The task is to find the pressure that brings the volume per atom of Y (hcp) to 28.9 Å³ within 0.1 Å³. To this end, calculations were performed with LDA in CP2K 2026.2. The runs are restricted to 0, 1, 2 and 4 GPa, and no other settings are available.

The initial run was made at 0 GPa and produced 30.1 Å³.

The value obtained so far is too high. Since pressure lowers the volume per atom, the next run was made at 2 GPa, which gives 28.9 Å³. The result is within the tolerance, so no further runs are required.